This section looks for the pressure at which TiPtSe4 (P2/m) has a mean nearest-neighbour distance of 2.5255 Å. A deviation of 0.0020 Å is allowed. The calculations use r2SCAN+D3(BJ) in VASP. Results can be computed for 0, 2, 4 and 8 GPa, but not for any other setting.

The first run, at 4 GPa, gives 2.5140 Å. So far the result is too low. Since pressure usually brings the atoms closer together, the next setting should be 0 GPa. The run with 0 GPa gives 2.5300 Å. The last two runs define a straight line. This line reaches the target at roughly 1.1 GPa. The run at the nearest setting, 2 GPa, gives 2.5216 Å. The target of 2.5255 Å cannot be met with the available settings. It lies between the results of the neighbours 0 GPa and 2 GPa. Both results are outside the tolerance. The nearest is 2 GPa, at 2.5216 Å. The target would be reached at about 1.1 GPa on a straight line between them.

The following table gives each run in the order of calculation.

```
pressure (GPa)  mean nearest-neighbour distance (Å)
4                                            2.5140
0                                            2.5300
2                                            2.5216
```